An effective electron mass of 0.56 mₑ is wanted, within 0.02 mₑ. The candidates are 12 crystals of space group P4/mmm. Each is calculated in turn, with PBEsol in Quantum ESPRESSO.

Earlier work provides band gap for each candidate, as listed in the following table.

```
candidate   band gap (eV)
CsPbBrCl2            1.53
La2AlGaO6            3.37
SrCaSn2O6            1.52
BaCdF4               3.84
RbLiMgF4             5.55
BaSn3Pb2O9           1.16
KSn2BiO6             1.56
MgZrAl2O6            1.95
CsRbGe2Cl6           0.53
SrZrAl2O6            1.74
CaHfSO2              2.13
RbLiI2               3.17
```

It has been found for crystals of space group P4/mmm that, where the band gap is larger, the effective electron mass is mostly larger as well. This guides the search.

The first choice is RbLiI2, with a result of 0.35 mₑ. This is too low. So a crystal with a larger band gap is taken next: RbLiMgF4, with 5.55 eV. It gives 0.57 mₑ. This crystal meets the requirement. The search is finished after two runs.